The question is which uniaxial strain along z brings the shortest interatomic distance of Mg (hcp) to 3.135 Å, within 0.004 Å. Calculations with PBE in the unnamed code answer it. The set of possible settings is limited to -3, -2, 0 and +2 %.

The first run, at 0 %, gives 3.187 Å. The value so far is too high. It is known that stretching a crystal usually moves its atoms apart. This points to −2 %. The run there gave 3.144 Å. The last step went the right way, but not far enough. The next run goes further, to −3 %. It gives 3.123 Å. The search ends without a match. The target of 3.135 Å lies between the results for −3 % and −2 %. Both results fall outside the tolerance. −2 % comes closest, with 3.144 Å. Linear interpolation puts the target at about −2.4 %.